My target is a volume per atom of 11.21 Å³ for Ti3NbO8 (C2/m), with a tolerance of 0.08 Å³. I vary the share of Ti replaced by Hf and calculate each setting with MACE-MPA-0 in MACE. Runs are possible only at 0, 33.3, 66.7 and 100 %, so the answer has to come from these settings.

My first calculation was at 66.7 %. The result is 12.18 Å³. The value is too high so far. With only one point the direction is unknown, so next I calculated at 0 % and got 11.16 Å³. Since this is within the tolerance, no further runs were needed. From interpolation between the runs, I put the exact point for 11.21 Å³ at about 3.3 %.